For Ga3AlAs4 (P-43m), the pressure is sought at which the mean nearest-neighbour distance equals 2.452 Å to within 0.003 Å. The runs are done with GFN1-xTB in tblite. The available settings are limited to 0, 2, 4 and 6 GPa.

A first calculation at 2 GPa yields 2.428 Å. It is known that pressure usually brings the atoms closer together. The value so far being too low, 0 GPa was chosen next and gave 2.453 Å.

This lies within the tolerance of the target, so the search ends. By interpolation, the value of exactly 2.452 Å corresponds to about 0.08 GPa.